Adjusting the density of TaWMo2P4 (Pmm2) by biaxial strain in the (001) plane

The question for TaWMo2P4 (Pmm2) is at which biaxial strain in the (001) plane its density reaches 9.29 g/cm³, within 0.02 g/cm³. We answer it with PET-OMat-S calculations in UPET. The calculations can only be run at the following settings: -1.6, -0.8, 0, +0.8 and +1.6 %.

The search begins at 0 %, where the value is 9.48 g/cm³. As stretching a crystal usually lowers its density, and the present value is too high, the search moves towards +0.8 %. With this setting we obtain 9.39 g/cm³.

From a straight line through the two latest points, the target should lie near +1.69 %. The closest setting available, +1.6 %, yields 9.30 g/cm³. This agrees with the target within the tolerance, which concludes the search.